### Screening of crystals of two elements for a target formation energy

Among 8 crystals of two elements, we seek a crystal whose formation energy equals -1.00 eV/atom to within 0.09 eV/atom. Candidates are calculated one after the other with vdW-DF, using SIESTA. Values of the mean nearest-neighbour distance are available for every candidate from prior calculations. They are given in the table.

| candidate | structure | mean nearest-neighbour distance (Å) |
|---|---|---|
| ScN | rock salt | 2.279 |
| TaCo | CsCl type | 2.692 |
| MgZn2 | cubic Laves | 2.769 |
| SiO2 | P3_221 | 1.644 |
| ZrN | rock salt | 2.323 |
| LaMg3 | Fm-3m | 3.277 |
| NbRe | Cmme | 2.742 |
| CaMg3 | Fm-3m | 3.250 |

Earlier results for crystals of two elements show that those with a larger mean nearest-neighbour distance mostly have a higher formation energy. This guides the choice of the next candidate.

1. The search begins with NbRe. Its formation energy is -0.02 eV/atom.
2. This is too high, so a crystal with a smaller mean nearest-neighbour distance is taken next: ScN, with a mean nearest-neighbour distance of 2.279 Å. It gives -2.22 eV/atom.
3. A straight line through the two latest results reaches the target at a mean nearest-neighbour distance near 2.536 Å. With 2.692 Å, TaCo is the nearest remaining candidate and gives -0.11 eV/atom.
4. The last two results, connected by a straight line, point to a mean nearest-neighbour distance of about 2.518 Å. The next candidate is therefore ZrN, whose mean nearest-neighbour distance of 2.323 Å is closest. Its result is -1.96 eV/atom.

No match was found. The mean nearest-neighbour distance of the wanted crystal should fall between 2.323 Å and 2.692 Å, judging by the results so far and the guiding rule, and no candidate left untried lies in that interval. Among the crystals computed in four runs, TaCo came closest, with -0.11 eV/atom.